We search 11 crystals of space group P-3m1 for one with a net spin moment per atom of 0.250 μB to within 0.060 μB, running r2SCAN calculations in VASP 6.6.1 one candidate at a time. We took structures that had already been relaxed with PBEsol.

Earlier calculations give the density of states near the Fermi level of each candidate, listed below.

| candidate | DOS within 0.2 eV of the Fermi level (states/eV per atom) |
|---|---|
| CoIr2Ru3 | 0.978 |
| SrMn2P2 | 0.588 |
| AlCo | 0.570 |
| Fe3Co2Ni | 1.132 |
| Pr2SO2 | 0.854 |
| CaMn2Sb2 | 0.679 |
| FeCoPd | 0.666 |
| Hf2VO6 | 0.301 |
| ZnCu2SnO4 | 0.371 |
| CoNi2 | 1.007 |
| Al2Co | 0.445 |

In earlier results for crystals of space group P-3m1, density of states near the Fermi level and net spin moment per atom mostly rise together: a higher density of states near the Fermi level tends to mean a larger net spin moment per atom. First up is FeCoPd. Its net spin moment per atom is 1.686 μB. Too high. We move to Hf2VO6, whose density of states near the Fermi level is lower at 0.301 states/eV per atom, and get 0.111 μB. Linear estimate from the last two results: a density of states near the Fermi level of about 0.333 states/eV per atom. The nearest remaining candidate is ZnCu2SnO4, with 0.371 states/eV per atom, and it gives 0.072 μB. The rule of thumb does not hold for ZnCu2SnO4, whose result moved away from the target. Other factors besides the density of states near the Fermi level matter, so we carry on. Since the result is below the target, we pick a crystal with a higher density of states near the Fermi level, namely Al2Co (0.445 states/eV per atom). It gives 0.271 μB. That lies close enough to 0.250 μB, so this is the crystal the search was meant to find.